NiSnAs2 (R3m): adjusting strain along [11-20] under uniaxial stress to reach a wanted uniaxial stress

The aim here is a uniaxial stress of 0.448 GPa for NiSnAs2 (R3m), accurate to 0.100 GPa, and the setting to vary is the strain along [11-20] under uniaxial stress. All runs use PBE in CP2K. We should keep in mind that runs can only be made at the following settings: -2, -1, +1 and +2 %.

A first run at −1 % yields −0.494 GPa. The value so far is too low. Since more stretching needs more tensile stress, the next setting should lie on the side this indicates, and so we take +2 %, which gives 0.968 GPa. A linear estimate from the last two runs puts the target at roughly +0.9 %. The nearest setting is +1 %, which gives 0.495 GPa. This result is within the tolerance, so the search is finished.